The search varies the biaxial strain in the (001) plane until the mean nearest-neighbour distance of Ga3InAs2P2 (Pmm2) matches 2.4674 Å within 0.0006 Å, using MACE-MPA-0 in MACE 0.3.16. Only the settings -0.5, 0, +0.5 and +1 % are available for this search.

At −0.5 %, the first calculation gives 2.4552 Å. The current value is too low. It is known that stretching a crystal usually moves its atoms apart. This points the search to 0 %, and the run there gives 2.4592 Å. A straight line through the two latest results meets the target near +1.02 %. The closest available setting is +1 %, which gives 2.4672 Å. The value falls within the tolerance of the target, which ends the search.